Matching a target net spin moment per atom within crystals that contain praseodymium

This brief looks among 11 crystals that contain praseodymium for one with a net spin moment per atom of 0.40 μB, with a tolerance of 0.02 μB. Runs use PBEsol in VASP, one candidate at a time.

For each candidate, the mean nearest-neighbour distance is already known from earlier calculations:

| candidate | structure | mean nearest-neighbour distance (Å) |
|---|---|---|
| Pr2SeO2 | P-3m1 | 2.4715 |
| PrGaO3 | cubic perovskite | 2.0755 |
| PrFeNi4 | P-6m2 | 2.4723 |
| Pr2InGe2 | P4/mbm | 2.7978 |
| PrO2 | fluorite | 2.3195 |
| Pr2CuS4 | I4/mmm | 2.4886 |
| PrScZnAg | P4mm | 2.9138 |
| Pr2SnPb2 | P4/mbm | 3.1094 |
| PrCdAu2 | Heusler | 3.0236 |
| Pr2CuO4 | I4/mmm | 2.1578 |
| Pr3BePSe4 | P-43m | 2.5141 |

I rely on a trend from earlier results for crystals that contain praseodymium: those whose mean nearest-neighbour distance is larger mostly have a net spin moment per atom that is larger. First, PrFeNi4: 0.73 μB. Above the target, so the next candidate should have a smaller mean nearest-neighbour distance. PrGaO3, at 2.0755 Å, gives 0.40 μB. This is the crystal I was looking for, so the search ends here.